## Selection of crystals that contain boron by density

Among 10 crystals that contain boron, one is sought whose density lies within 0.3 g/cm³ of 8.2 g/cm³. Candidates are calculated one after the other, using LDA in Quantum ESPRESSO.

The table below gives the known mean atomic mass of every candidate.

```
candidate  structure  mean atomic mass (u)
BAsC2           Pmm2                  27.4
Fe2CoNiB2       Fmm2                  41.8
NbB2          P6/mmm                  38.2
Hf2BC           R-3m                  95.0
MgB2          P6/mmm                  15.3
ScBN2          P-6m2                  20.9
Mg3BN3        P4/mmm                  18.0
BP         NiAs type                  20.9
Hf2VB6          R-3m                  52.5
AlBPN           P3m1                  20.7
```

Earlier data on crystals that contain boron link the mean atomic mass to the density. A higher mean atomic mass there mostly means a higher density. This directs the search.

The first run is for ScBN2. Its density is 3.4 g/cm³.

This is too low. A crystal with a higher mean atomic mass is next: Hf2VB6, with 52.5 u. It gives 9.7 g/cm³.

Linear estimate from the last two results: mean atomic mass of about 45.0 u. Nearest remaining candidate: Fe2CoNiB2, at 41.8 u. Result: 8.4 g/cm³.

Fe2CoNiB2 meets the target with 8.4 g/cm³.